This part of the work searches over pressure for Zn6WO8 (Fm-3m) until its change in volume per atom matches -1.55 % to within 0.20 %, using LDA calculations in the unnamed code. We can carry out the calculations at 2, 4, 6 and 8 GPa, and at no other settings.

The first run, at 8 GPa, gives -5.08 %. A value that is too low from the very end of the range narrows things down to one side. Our next run therefore used 6 GPa, and it returned -3.93 %. From the last two points, a straight line hits the target at roughly 1.9 GPa. The closest setting on offer is 2 GPa, with a result of -1.41 %. That result falls inside the tolerance, which completes the search.

The table below lists every run described above, in the order in which it was done.

| pressure (GPa) | change in volume (%) |
|---|---|
| 8 | -5.08 |
| 6 | -3.93 |
| 2 | -1.41 |